# Which biaxial strain in the (001) plane gives NiGe2 (Cmce) the in-plane stress we want

The question is at which biaxial strain in the (001) plane the in-plane stress of NiGe2 (Cmce) reaches -2.485 GPa, within 0.500 GPa. I answer it with r2SCAN calculations in GPAW. The available runs cover -2, -1, +1 and +2 %, with nothing in between.

The first run, at +2 %, gives 4.678 GPa. The value so far is too high. Since more stretching needs more tensile stress, I move to +1 %, which gives 2.390 GPa. Going by a straight line through the last two points, the target lies at about -1.1 %. So I take -1 %, the nearest setting, which gives -2.433 GPa. That result is close enough to -2.485 GPa, and the search ends after three runs.